### Finding a crystal with a given ionisation energy among films that contain magnesium

Task: among 10 films that contain magnesium, find one with an ionisation energy of 4.1 eV, within 0.1 eV. Each candidate is calculated in turn with LDA in SIESTA. Relaxation of the structures was done earlier, with PBE.

We already have the band gap of each candidate from earlier calculations. They are listed below.

| candidate | crystal structure | film | band gap (eV) |
|---|---|---|---|
| MgGeN2(100) | Pna2_1 | 13.9 Å | 1.28 |
| Mg3ZnO4(100) | I4/mmm | 10.7 Å | 2.46 |
| MgZn4S5(11-20) | R3m | 5.8 Å | 2.89 |
| Mg7Zn2O9(110) | – | 14 Å, Zn at the surface | 1.19 |
| BaMg2Sb2(10-11) | P-3m1 | 14.9 Å | 0.94 |
| MgGaInO4(11-20) | R3m | 8.5 Å | 1.54 |
| MgCd2Te3(11-20) | P3m1 | 9.3 Å | 1.69 |
| MgCO3(110) | Pnma | 9.4 Å | 3.57 |
| MgAl2N2(11-20) | R-3m | 6.1 Å | 0.89 |
| MgCdTe2(11-20) | P3m1 | 9.3 Å | 2.01 |

The rule for films that contain magnesium is simple. A larger band gap mostly comes with a higher ionisation energy. So band gap guides the search.

The calculation for MgGaInO4(11-20) comes first. It gives an ionisation energy of 6.2 eV. That is too high. So a crystal with a smaller band gap is next: MgAl2N2(11-20), with 0.89 eV. It gives 4.1 eV. So this is the crystal we wanted. It meets 4.1 eV.